Search over biaxial strain in the (010) plane for the target in-plane stress of ZrTaC2 (Pmm2)

This search looks for the biaxial strain in the (010) plane at which the in-plane stress of ZrTaC2 (Pmm2) comes to 4.45 GPa, within 0.50 GPa, using MACE-MPA-0 in MACE. We can run calculations only at -1, -0.5, +0.5 and +1 %.

At -1 %, the first calculation yields -4.64 GPa. The current result is too low, and more stretching needs more tensile stress. The next run therefore uses -0.5 % and yields -2.29 GPa.

A straight line through the two latest results meets the target near +0.93 %, so the next run uses +1 % and returns 4.47 GPa. That is within the tolerance, which ends the search after three runs.